The mean nearest-neighbour distance of ZrZn2 (cubic Laves) as a function of pressure

The goal is a mean nearest-neighbour distance of 2.708 Å for ZrZn2 (cubic Laves), with a tolerance of 0.003 Å. We vary the pressure and calculate each case with MACE-MPA-0 in MACE. Only a fixed set of settings can be run: 0, 2.5, 5 and 7.5 GPa.

Our first run is at 0 GPa. It yields 2.756 Å. Here the result is too high. Since pressure usually brings the atoms closer together, we can tell where to look rather than guess. The next run uses 5 GPa, and it yields 2.716 Å. We moved in the right direction, but not far enough. So we continue to 7.5 GPa, which gives 2.699 Å. The settings 5 GPa and 7.5 GPa are neighbours, and the target of 2.708 Å lies between their results. Neither result is within the tolerance, though. The closest is 5 GPa, with 2.716 Å. A straight line between the two results reaches the target at about 6.2 GPa.